Screening of crystals that contain palladium by mean nearest-neighbour distance

Which of 11 crystals that contain palladium has a mean nearest-neighbour distance of 2.5383 Å, within 0.0100 Å? The mean nearest-neighbour distance is calculated for one candidate at a time, with EAM in LAMMPS 22 Jul 2025. The following table gives the known mean atomic mass of each candidate.

```
candidate	mean atomic mass (u)
Ni3Pd (Imm2)	70.62
Pd5Pt3Mo4 (C2)	125.10
Fe2Co2NiPd (P4/mmm)	65.78
CoNiPdPt (Cmmm)	104.78
AuPd (I4/mmm)	151.69
CoPd (C2/m)	82.68
Ni2PdPt (R3m)	104.72
Co2Pd (P6_3/mmc)	74.76
Cu3Pd (Pmmm)	74.26
Co2Ni2Pd (R-3m)	68.33
FePd3 (C2/m)	93.78
```

Earlier results for crystals that contain palladium show that those with a higher mean atomic mass mostly have a larger mean nearest-neighbour distance. This was used to guide the choice of candidates.

First, CoNiPdPt is calculated, giving a mean nearest-neighbour distance of 2.5504 Å. A crystal with a lower mean atomic mass is required, as the last value is too high. Ni2PdPt, whose mean atomic mass is 104.72 u, yields 2.5429 Å. The target of 2.5383 Å is matched within the tolerance by this crystal, and the search was closed after two runs.